## Hf2TlC (P6_3/mmc): strain along [0001] under uniaxial stress for a specified density

The strain along [0001] under uniaxial stress that brings the density of Hf2TlC (P6_3/mmc) to 13.283 g/cm³ ± 0.030 g/cm³ is sought, using r2SCAN in GPAW 26.7.0. The answer must come from runs at -3, -1.5, 0, +1.5 and +3 %, since these are the only settings that can be computed.

Starting at 0 % gives 13.396 g/cm³.

The current value is too high, and stretching a crystal usually lowers its density. The search therefore moves to +3 %. The result there is 13.133 g/cm³.

A straight line through the last two runs reaches the target near +1.3 %. The nearest available setting, +1.5 %, gives 13.265 g/cm³.

With this result inside the tolerance, the search ends. It took three runs.